### Finding the biaxial strain in the (10-10) plane that gives PtS2 (CdI2 type) the volume per atom I want

Which biaxial strain in the (10-10) plane brings the volume per atom of PtS2 (CdI2 type) to 18.752 Å³, within 0.100 Å³, can be answered with HSE06+D3 calculations in VASP, and that is what was done here. Only -3, -1.5, 0, +1.5 and +3 % are available as settings for the runs.

A first calculation at 0 % comes out at 18.500 Å³.

At this point the result is too low. We know that stretching a crystal usually gives it more volume, so the search moves to +3 %, and that run gives 19.511 Å³.

The target lies between the results at 0 % and +3 %, so the next run is at +1.5 %, in between, and it gives 19.057 Å³.

No available setting hits the target. The neighbouring settings 0 % and +1.5 % bracket 18.752 Å³, yet both miss it by more than the tolerance, with 0 % coming closest at 18.500 Å³. Interpolating linearly between them puts the target at roughly +0.7 %.